The biaxial strain in the (001) plane is sought at which CsF (rock salt) has a band gap of 5.03 eV, with a tolerance of 0.02 eV. Calculations with PBEsol in Quantum ESPRESSO decide the question. Runs can be performed at 0, +1.5, +3 and +4.5 %, and at no other setting.

The search begins at 0 %, where the value obtained is 5.41 eV. With +3 %, the next run gives 5.15 eV. This setting was chosen because the first run, made at the outermost available setting, gave a value above the target, which leaves settings on one side only. A straight line through the two most recent runs puts the target at roughly +4.4 %. The next run uses +4.5 %, the closest possible setting, and yields 5.02 eV. The tolerance is met, and no further runs are needed. The search took three runs.